**Matching a target maximum atomic spin moment among crystals of space group Cmm2**

The maximum atomic spin moment of 9 crystals of space group Cmm2 is not yet known. One with 0.389 μB, within 0.070 μB, is wanted. They are calculated one at a time with PBE in VASP. Earlier calculations give the density of states near the Fermi level for each candidate. They are listed below.

```
candidate  DOS within 0.2 eV of the Fermi level (states/eV per atom)
Co7Cu                                                           0.98
MnCo7                                                           1.16
Co7Ru                                                           1.24
Ni3Rh5                                                          1.73
Ni3Pt5                                                          1.58
MnFeCo2                                                         1.31
MnFe4Co3                                                        1.01
FeCo7                                                           0.88
Ni3Pd5                                                          1.62
```

The candidates are crystals of space group Cmm2. In earlier results for such crystals, a higher density of states near the Fermi level mostly went with a smaller maximum atomic spin moment. This rule guides the search.

The first candidate is Co7Cu. Its maximum atomic spin moment comes out at 1.641 μB.

Since this exceeds the target, the search moves to a higher density of states near the Fermi level. MnFeCo2 has 1.31 states/eV per atom and gives 2.565 μB.

The rule of thumb fails for MnFeCo2, since the result moved away from the target. More than the density of states near the Fermi level plays a role. The search goes on. As the value is too high, a candidate with a higher density of states near the Fermi level is selected, namely Ni3Rh5, with 1.73 states/eV per atom. Its result is 0.431 μB.

This is the crystal that was sought. The search ends.